### Locating the biaxial strain in the (0001) plane at which WS2 (P6_3/mmc) reaches a set effective hole mass

Using VASP with rVV10, we vary the biaxial strain in the (0001) plane for WS2 (P6_3/mmc) until its effective hole mass comes to 0.59 mₑ, within 0.01 mₑ. We can run the calculation at -1.5, 0, +1.5 and +3 %, but not at any other setting.

At 0 %, the first result is 0.68 mₑ. The first value is too high, and one point gives no direction. The run at +1.5 % returns 0.63 mₑ. From the last two runs, a linear estimate gives +2.7 %. At +3 %, the closest available setting, the result is 0.59 mₑ. Three runs were needed. The final run at +3 % gives 0.59 mₑ, which meets the target.